The strain along [100] under uniaxial stress at which the density of TiTa2C3 (C2/m) reaches 11.371 g/cm³, within 0.008 g/cm³, was determined from CHGNet 0.3.0 calculations performed with the chgnet package. Runs can be performed only at the settings -4.5, -3, -1.5 and 0 %, and no intermediate values are accessible.

At 0 %, a value of 11.263 g/cm³ was obtained. The value obtained so far was too low. Since stretching a crystal usually lowers its density, the search moved to -1.5 %, which gave 11.306 g/cm³. Since the previous change was insufficient though correct in direction, the next run was made further on, at -3 %, yielding 11.352 g/cm³. A further step in the same direction was taken to -4.5 %, because the previous one had fallen short. This gave 11.393 g/cm³. Although the target of 11.371 g/cm³ is bracketed by the results for the neighbouring settings -4.5 % and -3 %, both deviate from it by more than the tolerance. The best agreement is found for -3 %, with 11.352 g/cm³. By linear interpolation, the target would be reached at roughly -3.7 %.